Finding the isotropic strain that gives SiC (zinc blende) a target energy above the undeformed crystal

At which isotropic strain does the energy above the undeformed crystal of SiC (zinc blende) come to 15 meV/atom, within 3 meV/atom? To answer this, r2SCAN calculations are run in the unnamed plane-wave code at several settings. No run can be made at settings other than +0.5, +1, +1.5, +2, +2.5 and +3 %.

The search starts at +0.5 %, where the result is 2 meV/atom. The current result is too low. Since the energy rises as the crystal is deformed further, the next setting is chosen on the side that corrects this, which is +1.5 %. It gives 14 meV/atom. This result is within the tolerance, so the search ends here.